## Screening crystals that contain rubidium by Young's modulus

The task is to find, among 10 crystals that contain rubidium, one whose Young's modulus is 26.6 GPa within 3.0 GPa. The Young's modulus comes from MACE-MPA-0 calculations in MACE, run for one candidate at a time. The table lists the formation energy for each candidate, as obtained in earlier calculations.

| candidate | structure | formation energy (eV/atom) |
|---|---|---|
| Rb5Sr2As3 | I4/mmm | -0.53 |
| Rb2Pd3Te4 | Fddd | -0.64 |
| Rb3Sr | Cu3Au type | 0.12 |
| RbRu2Ge2 | Fddd | -0.06 |
| Rb3K3Ag2O2 | P4mm | -0.60 |
| RbMgScN2 | P-4m2 | -0.80 |
| RbKNb2O6 | Pma2 | -2.56 |
| RbAu3Se2 | P-3m1 | -0.45 |
| RbScPBr | R3m | -1.28 |
| Rb2KTa3O9 | P3m1 | -2.75 |

In earlier results for crystals that contain rubidium, the formation energy and the Young's modulus mostly move in opposite directions. A higher formation energy therefore points to a lower Young's modulus, and that guides the choice.

I started with RbAu3Se2 and got a Young's modulus of 9.6 GPa. The last result lies below the target. Going to a lower formation energy, the choice is RbMgScN2 with -0.80 eV/atom, giving 46.8 GPa. The straight line through the two most recent results crosses the target at a formation energy of about -0.61 eV/atom. Rb3K3Ag2O2, at -0.60 eV/atom, is the closest candidate left and gives 24.6 GPa. With 24.6 GPa, Rb3K3Ag2O2 meets the target, reached in three runs.